## The density of K2ReBr6 (Fm-3m) and the biaxial strain in the (111) plane needed to reach a given value

Our aim is to find the biaxial strain in the (111) plane at which K2ReBr6 (Fm-3m) has a density of 3.991 g/cm³, within 0.010 g/cm³. To this end we carry out a series of PBE calculations in Quantum ESPRESSO. In answering this, we are restricted to the settings at which a run can be made, namely -2, -1, 0, +1 and +2 %.

The search opens with a run at −1 %, which gives 4.147 g/cm³. So far the result is too high. Physics tells us that stretching a crystal usually lowers its density, and following that hint we move to +1 %, where the value comes out at 4.040 g/cm³. A linear estimate from the last two runs places the target near +1.9 %. The nearest setting we can use is +2 %, and there the calculation gives 3.989 g/cm³. The result therefore lies close enough to the target of 3.991 g/cm³, and we stop after three runs.

To summarise the procedure, the table lists every run described so far, in the sequence in which it was performed.

| strain (%) | density (g/cm³) |
|---|---|
| −1 | 4.147 |
| 1 | 4.040 |
| 2 | 3.989 |